Selecting among crystals that contain gallium by bulk modulus

Which of 16 crystals that contain gallium has a bulk modulus of 192.23 GPa, within 6.00 GPa? Calculations in SevenNet with SevenNet-0+D3(BJ) answer this, one candidate after another.

The following table lists the formation energy of the candidates. Each value is taken from earlier calculations.

```
candidate      structure  formation energy (eV/atom)
Ga2TeSe            P-6m2                     -0.4262
GaInS2             P-6m2                     -0.6405
AlGaSbAs            P3m1                     -0.2153
GaTlBi2O6          P-6m2                     -1.2734
LuGa2InO6          P-3m1                     -2.3647
Ga2CdO4           spinel                     -1.7326
Al2Ga2InP5          Imm2                     -0.4259
AlGa2Tl3TeSe5         Cm                     -0.3820
ScGaCu2O4           C2/m                     -1.8772
AlGaIn2Se6         P-6m2                     -0.5133
TaNbGa2O8             Cm                     -2.3943
GaIn4P5              R3m                     -0.1948
TaNbGa2O8             P2                     -2.4182
Sr2CaGa3Ge3H3         R3                     -0.5304
Ga3InTe2Se2         P3m1                     -0.4084
Ga4SbAsP2           Pmm2                     -0.2840
```

Earlier results for crystals that contain gallium help here. In them, formation energy and bulk modulus mostly move in opposite directions. The choice of candidate follows from this.

The search begins with Ga2CdO4, which gives 169.10 GPa.

Since the result is too low, the next candidate has a lower formation energy. It is ScGaCu2O4, whose formation energy is -1.8772 eV/atom. The calculation gives 140.12 GPa.

With ScGaCu2O4, the value moved the wrong way. The rule of thumb does not hold here. The formation energy alone does not decide the result. We continue. Since the result is too low, the next candidate has a lower formation energy. It is TaNbGa2O8 (P2), whose formation energy is -2.4182 eV/atom. The calculation gives 189.65 GPa.

This crystal meets the target within the tolerance. No further candidates are needed.